The question is which of 11 crystals of 5 elements has a band gap equal to 2.064 eV to within 0.100 eV. Candidates are calculated one after another with LDA, using GPAW 26.7.0. Structural relaxation was performed separately, with PBE. For guidance, the previously known mean atomic mass of each candidate is listed.

```
candidate	mean atomic mass (u)
Al3Ga3Bi2Sb3As (Cm)	96
HfSiGeSnO8 (P2)	44
ScAlGaInO6 (R3)	35
Zn3CdTeSeS2 (Pmm2)	72
Y4NbBi2SbO14 (C2/m)	55
NaLiH4Cl2O2 (Cmcm)	14
Zn4Hg4Te3SeS4 (P3m1)	103
SrTiSnPbO6 (P4/nmm)	56
KLaTaBiO6 (P4mm)	66
Ga6SbAs3PN (Cm)	67
Al2Ga4SbPN4 (Cm)	45
```

Earlier results for crystals of 5 elements show that those with a higher mean atomic mass mostly have a smaller band gap. This guides the choice of candidates.

For Al3Ga3Bi2Sb3As, the first crystal calculated, the band gap comes out as 0.000 eV. The value is too low. SrTiSnPbO6, with its lower mean atomic mass of 56 u, is calculated next and yields 1.799 eV. Since the value falls short of the target, the search moves to a lower mean atomic mass. Y4NbBi2SbO14, at 55 u, gives 2.033 eV. This is the crystal that was looked for. No further candidates are examined.